Finding the biaxial strain in the (0001) plane that gives ZnInNiSb (P3m1) a chosen Fermi velocity

Goal: a Fermi velocity of 7.647 ×10⁵ m/s for ZnInNiSb (P3m1), within 0.006 ×10⁵ m/s, by choosing the biaxial strain in the (0001) plane. Method: WC, run in FLEUR. The atomic positions and cells had already been relaxed with PBE. Only the settings 0, +0.5, +1 and +1.5 % are open to us.

At 0 %, the first run yields 7.660 ×10⁵ m/s.

The first run used an extreme setting. Its value is too high. Only settings on one side remain. The next run uses +1 %. It gives 7.591 ×10⁵ m/s.

Between 0 % and +1 % the value crosses the target. So we choose +0.5 % next, which gives 7.631 ×10⁵ m/s.

The target of 7.647 ×10⁵ m/s is bracketed by 0 % and +0.5 %. There is no setting between these two. Neither result is within the tolerance. We report 0 % as closest, with 7.660 ×10⁵ m/s. A straight line between the two results hits the target at roughly +0.22 %.